## Choosing the biaxial strain in the (0001) plane at which MgZn4O5 (R3m) attains a required mean nearest-neighbour distance

At which biaxial strain in the (0001) plane does the mean nearest-neighbour distance of MgZn4O5 (R3m) reach 2.0027 Å, to within 0.0008 Å? Calculations with SevenNet-0 in SevenNet are used to find out. The choice of settings is limited to -0.5, 0, +0.5 and +1 %, and no further values can be calculated.

The search starts at 0 %. The result there is 2.0005 Å.

As things stand the result is too low. We know that stretching a crystal usually moves its atoms apart, and this points towards +0.5 %. That setting gives 2.0046 Å. The search ends without a setting that fits. Between 0 % and +0.5 %, which sit next to each other among the available settings, the results bracket 2.0027 Å but both miss the tolerance. The nearer one is +0.5 %, giving 2.0046 Å, and a straight-line estimate places the target at about +0.27 %.